Maximum zone-centre phonon frequency without LO shift across crystals of space group P6_3/mmc

We look for a crystal among 10 crystals of space group P6_3/mmc with a maximum zone-centre phonon frequency without LO shift of 118 cm⁻¹. A deviation of up to 20 cm⁻¹ is accepted. Each candidate is calculated separately with GPAW 26.7.0 at the PBE level.

We already have volumes per atom for all candidates from earlier calculations. They are listed below.

```
candidate,volume per atom (Å³)
NbC,13.151
K3P,35.744
In,27.138
CaReH9,8.277
BaZrSe3,29.084
AuCl,30.379
TiGe,21.669
K3Sb,43.791
Co,10.933
AlInTe3,32.267
```

In earlier results for crystals of space group P6_3/mmc, candidates whose volume per atom is larger mostly have a maximum zone-centre phonon frequency without LO shift that is lower. We rely on this when choosing.

The first candidate is BaZrSe3. Its maximum zone-centre phonon frequency without LO shift comes out as 288 cm⁻¹. The result is above the target. The next candidate should have a larger volume per atom. We take AlInTe3, whose volume per atom is 32.267 Å³, and get 295 cm⁻¹. AlInTe3 went the wrong way. The volume per atom alone does not decide the outcome. Since the value is too high, we look for a larger volume per atom. K3P has 35.744 Å³. It gives 165 cm⁻¹. Since the value is too high, we look for a larger volume per atom. K3Sb has 43.791 Å³. It gives 129 cm⁻¹. This crystal meets the target of 118 cm⁻¹ within the tolerance. We stop here, after four runs.